This search sought the biaxial strain in the (001) plane giving GaN5O14 (I-4) a volume per atom of 12.81 Å³, within 0.03 Å³. All runs used r2SCAN+D3(BJ) with VASP 6.6.1. Runs were possible only at 0, +1.5, +3 and +4.5 %.

Run 1 was made at 0 % and gave 12.13 Å³. The value so far was too low. Since stretching a crystal usually gives it more volume, the next run used +3 %, which gave 12.57 Å³. The last two results, joined by a straight line, pointed to about +4.6 %. The nearest setting was +4.5 %, which gave 12.80 Å³. The result fell inside the tolerance, so no further runs were made. The search took three runs.